Which pressure brings the lattice parameter a of ZrIn2PbO6 (R32) to 5.7915 Å, within 0.0020 Å? The answer is sought with PBE in GPAW 26.7.0. Calculations are available only at the following settings: 0, 1.5, 3 and 4.5 GPa.

The search begins at 3 GPa, with a result of 5.8038 Å. The value so far is too high. Since pressure usually shortens the lattice parameters, the next run moves to 4.5 GPa, which gives 5.7910 Å.

This lies within the tolerance of the target, so the search ends after two runs. The runs, interpolated, give about 4.44 GPa as the setting for exactly 5.7915 Å.